### Searching among crystals of space group P4mm that contain chlorine for a target band gap

We search 10 crystals of space group P4mm that contain chlorine for one with a band gap of 2.278 eV to within 0.100 eV. Candidates are calculated one after another using PBE in the unnamed plane-wave code.

Earlier calculations provide the mean nearest-neighbour distance for every candidate. These values are collected below.

\begin{tabular}{lr}
\hline
candidate & mean nearest-neighbour distance (Å) \\
\hline
Cs2Rb2BrCl3 & 3.561 \\
In2Ag2IBr2Cl & 2.895 \\
Hf2Si2PCl & 2.638 \\
InTlBrCl & 3.274 \\
La2SbClF2 & 2.754 \\
La2BiClF2 & 2.767 \\
In2Tl2IBr2Cl & 3.267 \\
Pb2BrClF2 & 2.762 \\
La2AsClF2 & 2.697 \\
K2In2IBr2Cl & 3.266 \\
\hline
\end{tabular}

Among crystals of space group P4mm that contain chlorine, a larger mean nearest-neighbour distance has mostly gone together with a larger band gap in earlier results, and the choice of candidates is guided by this.

1. We start with Hf2Si2PCl, which gives 0.000 eV.
2. Because this is too low, the search moves to K2In2IBr2Cl, a crystal with a larger mean nearest-neighbour distance of 3.266 Å. Its result is 2.293 eV.

This crystal is therefore the one that was sought, and the search ends after two runs.